The target is an elastic constant C33 of 53.5 GPa, within 10.0 GPa, among 15 crystals of two elements. Each candidate is calculated separately with MACE-MPA-0+D3(BJ) in MACE 0.3.16.

The table lists the formation energy of each candidate from earlier calculations.

| candidate | structure | formation energy (eV/atom) |
|---|---|---|
| CdS | wurtzite | -0.68 |
| Lu2O3 | R-3c | -3.92 |
| CdO | wurtzite | -1.15 |
| InTe | P6_3/mmc | -0.27 |
| GaSe | P6_3mc | -0.60 |
| AgI | wurtzite | -0.42 |
| HfO2 | P4_2/nmc | -3.77 |
| GaTe | P6_3mc | -0.33 |
| TiO2 | P3_121 | -3.09 |
| Bi2Te3 | R-3m | -0.25 |
| CdTe | wurtzite | -0.36 |
| TiO2 | rutile | -3.22 |
| Bi3Sb5 | R3m | 0.00 |
| SnSe2 | CdI2 type | -0.42 |
| InAs | wurtzite | -0.19 |

The choice is guided by earlier results for crystals of two elements: where the formation energy is higher, values of elastic constant C33 are mostly lower. For GaTe, the first candidate, the elastic constant C33 is 39.1 GPa. Too low. Moving to a lower formation energy, the next candidate is AgI (-0.42 eV/atom), which yields 42.8 GPa. That is too low, so a crystal with a lower formation energy comes next: GaSe, with -0.60 eV/atom. It gives 52.8 GPa. That meets the target of 53.5 GPa, and the search stops after three runs.